The aim is to find, among 10 films that contain strontium, one with an electron affinity of 2.6 eV, to within 0.1 eV. Candidates are calculated one after another with PBE, using GPAW 26.7.0.

For each candidate, the band gap is already available from earlier work. The table lists them.

```
candidate	crystal structure	film	band gap (eV)
SrZnPF(100)	P4/nmm	8.1 Å	1.299
SrAl2Si2(11-20)	P-3m1	8.4 Å	0.487
SrS(110)	rock salt	12.8 Å	2.205
Sr2ZrHfO6(001)	P2_1/c	8.8 Å	3.557
SrAgSeF(100)	P4/nmm	10.5 Å	0.661
SrLaI4(001)	C2/c	6.2 Å	0.370
SrMgF4(010)	Cmc2_1	22.1 Å	6.335
Sr2CuO3(010)	Immm	8.0 Å	0.587
BaSrZr2O6(100)	I-42m	8.8 Å	3.573
NaSrP(10-10)	P-62m	13.3 Å	0.574
```

For films that contain strontium, earlier results suggest that band gap and electron affinity move in opposite directions: a larger band gap usually means a smaller electron affinity. This is how the candidates are chosen. The first candidate is SrAgSeF(100), with an electron affinity of 3.1 eV. Since the value lies above the target, we take SrS(110), whose band gap is larger at 2.205 eV. Its result is 1.9 eV. A straight line through the last two results puts the target at a band gap of about 1.304 eV. Of the crystals left, SrZnPF(100) comes nearest, at 1.299 eV, and gives 2.6 eV. Since this lies within the tolerance, the search ends with this crystal.